Dependence of the in-plane stress of Ga2In6Te3Se5 (Pm) on biaxial strain in the (001) plane

At what biaxial strain in the (001) plane does the in-plane stress of Ga2In6Te3Se5 (Pm) come to 0.8 GPa, within 0.2 GPa? Calculations with r2SCAN+D3(BJ) in VASP answer this. The runs are restricted to -2, -1, +1 and +2 %.

A first calculation at +2 % yields 1.5 GPa. The value so far is too high. Since more stretching needs more tensile stress, the next run uses +1 %, which gives 0.8 GPa. This meets the target within the tolerance and concludes the search.